Using r2SCAN in VASP 6.6.1, I looked for the biaxial strain in the (100) plane at which the density of GaInSbP (Pmm2) equals 5.32 g/cm³ to within 0.02 g/cm³. The settings available to me were limited to -2.4, -1.2, 0, +1.2 and +2.4 %.

I began with 0 %, which gives 5.15 g/cm³.

So far the value was too low. It is well established that stretching a crystal usually lowers its density, so the next setting to try was −1.2 %, and it gave 5.23 g/cm³.

Drawing a straight line through the last two results, I expect the target near −2.5 %. I ran the closest available setting, −2.4 %, and got 5.32 g/cm³.

Since this is within the tolerance, there was no need for another run.